### Finding the biaxial strain in the (010) plane that gives SiGe (Imm2) a chosen mean nearest-neighbour distance

At which biaxial strain in the (010) plane does the mean nearest-neighbour distance of SiGe (Imm2) reach 2.3969 Å, within 0.0008 Å? We answer this with calculations using Tersoff in LAMMPS. Only a fixed set of settings is available. These are -0.5, 0, +0.5 and +1 %.

A first run at 0 % gives 2.3921 Å.

So far the result is too low. Since stretching a crystal usually moves its atoms apart, we move to +1 %. The result is 2.4011 Å.

The last two runs give a linear estimate of about +0.53 %. The nearest available setting is +0.5 %. There we get 2.3967 Å.

This result matches 2.3969 Å within the tolerance. So the search is complete.